I looked for the strain along [001] under uniaxial stress at which the mean nearest-neighbour distance of Si3GeSn2 (Imm2) comes to 2.478 Å, within 0.001 Å, using r2SCAN in VASP 6.6.1. The available settings for runs are -1.6, -0.8, 0, +0.8 and +1.6 %, and no others.

The first setting is 0 %. The result is 2.481 Å. The value so far is too high. Since stretching a crystal usually moves its atoms apart, the next run was −0.8 %, which gave 2.478 Å. This lies within the tolerance of the target, which ends the search.